Calculations with LDA in CP2K are used to determine the share of P replaced by As at which the formation energy of SiP (single layer) equals -0.0079 eV/atom, within 0.0050 eV/atom. It is assumed that runs are possible at 0, 33.3, 50, 83.3 and 100 % and at no other settings.

A first run is made at 50 %, and a value of -0.0566 eV/atom is obtained. As the result lies too low and one run gives no direction, a second calculation is carried out at 100 %. It yields -0.0090 eV/atom. The target of -0.0079 eV/atom is thus met within the tolerance, and the search is complete after two runs.